# The mean nearest-neighbour distance across crystals of space group R-3m: looking for a given value

Among 10 crystals of space group R-3m, one with a mean nearest-neighbour distance of 2.998 Å is wanted. Results within 0.040 Å count as a match. The mean nearest-neighbour distance comes from PBEsol calculations in VASP 6.6.1, done for one candidate after another. The following table gives the mean atomic mass of each candidate, which is already known.

```
candidate   mean atomic mass (u)
Bi3Sb2Te5                 150.85
NiGe                       65.66
LiWO2                      55.69
Ba2Al2HgO6                 56.84
ZnPtF6                     46.81
TlBiSe2                   142.83
Ti8C5                      34.08
Hf3Cr2N5                   70.95
Zn4CdAu2Pd                109.29
HgPtF6                     63.71
```

The choice of candidate follows earlier results. For crystals of space group R-3m, the mean atomic mass and the mean nearest-neighbour distance mostly rise together. The first candidate is Ba2Al2HgO6. Its mean nearest-neighbour distance comes out as 1.947 Å. The last result is below the target. So I looked for a higher mean atomic mass. Bi3Sb2Te5 has a mean atomic mass of 150.85 u and gives 3.157 Å. From the last two results, a straight line points to a mean atomic mass near 138.50 u. Among those left, TlBiSe2 has the closest value, 142.83 u. The calculation gives 3.011 Å. The target of 2.998 Å is met within the tolerance. The search over crystals took three runs.